Search over thickness of a film with (11-20) faces for a target mean nearest-neighbour distance of MoP (WC type)

Task: find the thickness of a film with (11-20) faces at which MoP (WC type) has a mean nearest-neighbour distance of 2.409 Å (tolerance 0.001 Å). Calculations are run with PBE in Quantum ESPRESSO. The available settings are limited to 4.9, 6.5, 8.1 and 9.7 Å.

A first run at 9.7 Å gives 2.425 Å. Since the first run, at the outermost setting, came out too high, the search is confined to the settings on one side of it. The next run, at 8.1 Å, gave 2.419 Å. The value moved toward the target without reaching it. At 6.5 Å, further along, 2.411 Å is obtained. The last step went the right way but not far enough, so 4.9 Å is tried next. It gives 2.409 Å. The value is within the tolerance, and the search was stopped here, after four runs.